Using mBEEF in VASP, we search 9 crystals that contain selenium for one with an effective hole mass of 0.63 mₑ, allowing a deviation of 0.01 mₑ. Candidates are calculated one at a time.

The table below collects the minimum direct gap of the candidates, taken from earlier calculations.

```
candidate,structure,minimum direct gap (eV)
BaNa2SiSe4,I-42m,3.0
MgSe,zinc blende,3.8
LaYSe3,Pnma,2.4
LaScSe3,Pnma,1.8
CdSe,zinc blende,1.2
Be4Te3Se,P-4m2,2.5
KInSe2,R-3m,2.0
LaInSe3,Pnma,1.3
CdCu2SiSe2S2,Fmm2,1.2
```

Among crystals that contain selenium, earlier results suggest that the effective hole mass is mostly larger when the minimum direct gap is larger. The search makes use of this trend. The search starts with Be4Te3Se, which gives 0.33 mₑ. Too low. The next choice is MgSe, with a larger minimum direct gap of 3.8 eV, and it yields 0.63 mₑ. With a result this close to 0.63 mₑ, this crystal is the answer, found after two runs.